Selecting among crystals of space group P-6m2 by their minimum direct gaps

I ask which of 10 crystals of space group P-6m2 has a minimum direct gap of 3.98 eV, within 0.09 eV, and calculate the minimum direct gap one candidate at a time with mBJ in VASP. Before these calculations, I relaxed the crystal structures with a different method, PBE. For guidance, the table below gives the known mean atomic mass of each candidate.

| candidate | mean atomic mass (u) |
|---|---|
| KCa4AsO3 | 36 |
| Be2InN2Cl | 33 |
| Lu2GaInO6 | 63 |
| Al2GaInO6 | 33 |
| LuBe2N2Cl | 43 |
| CsRbMg2I6 | 103 |
| YBe2N2Cl | 28 |
| Y2GaInO6 | 46 |
| Be2GaN2Cl | 25 |
| CsRbMg2F6 | 38 |

For crystals of space group P-6m2, earlier results indicate that the minimum direct gap is mostly larger where the mean atomic mass is higher. This guides my choice.

Be2GaN2Cl is calculated first and gives 1.99 eV. Too low. A crystal with a higher mean atomic mass comes next, namely LuBe2N2Cl at 43 u, which gives 2.75 eV. A linear estimate from the last two points gives a mean atomic mass of about 72 u. I therefore calculate Lu2GaInO6, with 63 u the closest remaining, and get 4.32 eV. With the result above the target, I move to Y2GaInO6, whose mean atomic mass of 46 u is lower. The calculation gives 4.27 eV. I conclude the search after four runs without finding the wanted crystal. The search rule, together with the computed values, places the required mean atomic mass between 43 u and 46 u, and none of the candidates not yet tried lies there. Of all results, the value for Y2GaInO6, 4.27 eV, came closest.